This entry seeks the biaxial strain in the (001) plane at which Al2Ga4SbAs4P (C2) has a strain normal to the plane of 0.921 %. A deviation of 0.200 % is accepted. The runs use PBEsol in VASP. The permitted settings are -2, -1, +1 and +2 %. Runs at other settings are not possible.

Run one is at +1 %. It gives -0.948 %. The result up to now is too low. The relevant fact is that a crystal that is stretched in a plane usually gets thinner across it. This points toward -1 %. At -1 % the value is 0.932 %. This value counts as a match for the target of 0.921 %. The search ends here. The exact target of 0.921 % corresponds to roughly -0.99 %. This follows from interpolation between the runs.